The question was at which pressure the density of AlGaIn2O6 (R3) reaches 6.58 g/cm³, within 0.01 g/cm³. It was answered by calculations with PBEsol in VASP 6.6.1. The answer has to be looked for among 0, 2, 4, 6 and 8 GPa, since runs are possible at these settings only.

First, a run at 0 GPa was made, giving 6.45 g/cm³. The run so far gave a value that is too low, and pressure raises the density. This points towards 4 GPa, which was run next and gave 6.58 g/cm³. With this result the target of 6.58 g/cm³ is reached within the tolerance, and the search was ended after two runs.